# Locating a given elastic constant C44 among crystals with the Heusler structure

This entry documents a search among 13 crystals with the Heusler structure for an elastic constant C44 of 103.94 GPa (tolerance 3.00 GPa), evaluating candidates individually with PET-OMat-S in UPET.

The table below lists, for each candidate, the mean nearest-neighbour distance obtained in earlier calculations.

```
candidate  mean nearest-neighbour distance (Å)
FeCo2Si                                  2.433
V2FeSi                                   2.530
LiPd2Sn                                  2.750
FeCo2Sn                                  2.593
Mn2MoSi                                  2.503
In2CoCu                                  2.754
Li2TlPb                                  3.053
MgZn2Pd                                  2.716
Li2TlAg                                  2.861
Ta2OsMo                                  2.775
LiGa2Ir                                  2.643
FeOs2Sn                                  2.710
FeCo2Ge                                  2.484
```

The search draws on a tendency seen in earlier results for crystals with the Heusler structure, where those with a larger mean nearest-neighbour distance mostly have a lower elastic constant C44.

For LiGa2Ir, the first crystal calculated, the elastic constant C44 is 79.50 GPa.

This result is too low. A crystal with a smaller mean nearest-neighbour distance is therefore next. This is Mn2MoSi, with a mean nearest-neighbour distance of 2.503 Å. It gives 99.14 GPa.

A linear estimate from the last two results places the target near a mean nearest-neighbour distance of 2.469 Å. The closest remaining candidate is FeCo2Ge, at 2.484 Å, which yields 101.31 GPa.

With this result the target of 103.94 GPa is met within the tolerance, and this crystal is therefore the answer.